For KLuS2 (R-3m), the pressure that brings the minimum direct gap to 4.271 eV within 0.010 eV was sought through calculations with HSE06@PBE in GPAW 26.7.0. The geometries were taken from an earlier relaxation with PBE. Results can be obtained at 0, 0.5, 1 and 2 GPa, and at no other settings.

At 0 GPa, the first calculation yielded 4.346 eV.

With the first run placed at the end of the range and its value found to be too high, the settings on one side were excluded. The calculation at 1 GPa followed and gave 4.298 eV.

According to a straight line through the two latest results, the target lies at about 1.56 GPa. At 2 GPa, the nearest possible setting, 4.250 eV was obtained.

The search ended without a suitable setting. The target of 4.271 eV lies between the results for the neighbouring settings 1 GPa and 2 GPa, but neither is within the tolerance. The closer of the two is 2 GPa, with 4.250 eV, and a straight line between the two results reaches the target at about 1.56 GPa.